Which of 12 single layers has an ionisation energy of 7.30 eV, within 0.10 eV? To answer this, we run PBEsol calculations in GPAW, one candidate at a time.

The table below lists the band gap for each candidate, taken from earlier calculations.

```
candidate,band gap (eV)
Bi2PICl2,1.2
Na2ReI6,0.9
Sb2As2Te3S3,0.3
Al7GaTe4Se4,1.4
CdSnSb2S6,0.8
MnBi2Se4,0.5
TiSn3S8,0.4
BiSbI2Br4,2.4
PbPTe3,1.0
W3MoTe8,1.2
KBiCl4,2.7
CdGeBr2Cl4,2.2
```

Earlier results for single layers show that those with a larger band gap mostly have a higher ionisation energy. I use this to guide the choice.

For the first candidate, W3MoTe8, we obtain 4.81 eV. To raise the result, we look for a crystal with a larger band gap. KBiCl4, at 2.7 eV, gives 7.39 eV. The search stops here, after two runs, because this crystal meets the target closely enough.